Using HSE06+D3(BJ) in VASP, we calculate the effective hole mass of 11 crystals that contain sulfur one at a time until one comes to 0.511 mₑ, within 0.020 mₑ. Before these calculations, the structures were relaxed using r2SCAN+D3(BJ), which is not the method used for the values here. For reference, the table below lists the band gap of every candidate, taken from earlier calculations.

```
candidate	structure	band gap (eV)
HgH3CSO3	C2/c	4.332
SiS2	P4_2/nmc	2.596
SiGeS4	I4_1/a	2.263
W2TeS3	C2/m	1.157
Hg4Se3S	Pm	1.852
GeS2	P4_2/nmc	2.356
Si3GeS8	I-42m	2.404
H16C11S2	P-1	2.652
Hg4SeS3	Pm	2.153
HgS	Pnma	2.471
Sn4TeS7	P3m1	1.479
```

In earlier results for crystals that contain sulfur, candidates with a larger band gap have mostly had a larger effective hole mass, which points the search in a useful direction.

The search begins with H16C11S2, which gives 2.052 mₑ.

The value exceeds the target, so we turn to a crystal with a smaller band gap. For Sn4TeS7, at 1.479 eV, the result is 0.512 mₑ.

The search is therefore over: this crystal meets the requirement.